Working out the biaxial strain in the (010) plane needed for a given mean nearest-neighbour distance in HfO2 (Pnma)

What we set out to find was the biaxial strain in the (010) plane that brought the mean nearest-neighbour distance of HfO2 (Pnma) to 2.1293 Å within 0.0020 Å, using PBE calculations in VASP 6.6.1. Only the settings -2, -1, 0, +1 and +2 % are admissible for the calculations.

The first run, at 0 %, gave 2.1450 Å.

Since stretching a crystal usually moves its atoms apart, and our value was too high, we went to −1 % next. It came out at 2.1293 Å.

This was close enough to 2.1293 Å, so no further runs were needed.